For MgZn3O4 (Pmm2) we search for the biaxial strain in the (001) plane that gives a volume per atom of 12.366 Å³ within 0.010 Å³. Each run is a PBE calculation in GPAW. Runs are possible only at -1.5, -0.75, 0, +0.75 and +1.5 %.

Our first setting is +0.75 %. It gives 12.333 Å³. The value so far is too low. Since stretching a crystal usually gives it more volume, the next setting to try is +1.5 %, which gives 12.371 Å³. This is within the tolerance, and the search is complete after two runs. For exactly 12.366 Å³, interpolation between the runs gives about +1.401 %.